# Which of the crystals of space group Pnma has the wanted band gap

We search 10 crystals of space group Pnma for a band gap of 1.36 eV, within 0.20 eV, calculating one candidate at a time with HSE06 in VASP. Before these calculations, the structures were relaxed with rev-vdW-DF2, which is not the method used for the values themselves. The mean atomic mass is already known for every candidate and is listed below:

| candidate | mean atomic mass (u) |
|---|---|
| GeF2 | 36.88 |
| BePbF4 | 48.70 |
| MoS3 | 48.03 |
| LiCoPO4 | 22.98 |
| SnS | 75.38 |
| Sn2S3 | 66.72 |
| MoSe3 | 83.22 |
| MoO3 | 35.99 |
| BeGeF4 | 26.27 |
| GeO | 44.31 |

Since earlier results for crystals of space group Pnma show that a higher mean atomic mass mostly comes with a smaller band gap, we choose the next candidate with this in mind. Beginning with BeGeF4, we find a band gap of 6.64 eV. The value is too high. A higher mean atomic mass should help, so we take SnS, whose mean atomic mass is 75.38 u, and obtain 1.28 eV. This crystal satisfies the target of 1.36 eV, which ends the search.